A screen of crystals of three elements for a chosen effective hole mass

Using revPBE in FLEUR MaX-R8.1, the effective hole mass was computed candidate by candidate to find, among 12 crystals of three elements, one at 1.2 mₑ within 0.1 mₑ. All calculations used structures previously relaxed with PBE. The following table lists the candidates together with their band gap, taken from earlier calculations.

| candidate | structure | band gap (eV) |
|---|---|---|
| GaBP2 | R3m | 0.5 |
| Zn2TeSe | P3m1 | 0.5 |
| Na8SeS3 | Pm-3m | 2.5 |
| In3I2Br | P-6m2 | 1.2 |
| Na4Br3Cl | Pm-3m | 4.5 |
| LuYO3 | P3m1 | 4.3 |
| LuNbO4 | P-4m2 | 1.5 |
| InB3N4 | P-43m | 3.4 |
| YGaP2 | P-4m2 | 0.4 |
| ScInN2 | R-3m | 1.9 |
| NaAu3Se2 | P-3m1 | 0.9 |
| TiSiC2 | P3m1 | 1.2 |

Earlier results for crystals of three elements showed that those with a larger band gap mostly had a larger effective hole mass. This trend guided the choice of candidates.

The first candidate was GaBP2, with a calculated effective hole mass of 0.3 mₑ.

Since the value fell short of the target, the next candidate was chosen with a larger band gap. The calculation for InB3N4 (3.4 eV) yielded 1.0 mₑ.

From a straight line through the two latest results, the target was expected near a band gap of 4.2 eV. We therefore calculated LuYO3, with 4.3 eV, and obtained 0.9 mₑ.

Against the expected tendency, LuYO3 gave a value further from the target. The band gap was therefore not the only factor, and the search went on. As the result was too low, Na4Br3Cl followed, with a larger band gap of 4.5 eV. It gave 1.2 mₑ.

This value fell within the tolerance, so the crystal was accepted and the search was concluded.